The aim is to find the biaxial strain in the (110) plane at which the density of Ba2TiSnO6 (Fm-3m) reaches 6.640 g/cm³, within 0.010 g/cm³. This is determined by calculations with PET-OMAD-S in UPET. Calculations are available only at the following settings: 0, +0.75, +1.5 and +2.25 %.

An initial calculation at 0 % yields 6.714 g/cm³.

At this stage the result is too high. It is known that stretching a crystal usually lowers its density. The search therefore moves to +0.75 %, where the calculated value is 6.644 g/cm³.

This is sufficiently close to 6.640 g/cm³, and the search concludes at this point.